Goal: find the pressure at which the volume per atom of Na3Y3Se5S (Cm) reaches 24.18 Å³, within 0.10 Å³. Calculations with CHGNet 0.3.0 in the chgnet package answer this. Calculations are available at 0, 1, 2 and 4 GPa and at no other settings.

First run at 0 GPa gives 25.64 Å³.

Next run: 2 GPa, chosen because the value is too high and pressure lowers the volume per atom. It gives 24.16 Å³.

This is within the tolerance, so the search ends.

By interpolation between the runs, the setting for exactly 24.18 Å³ is about 1.97 GPa.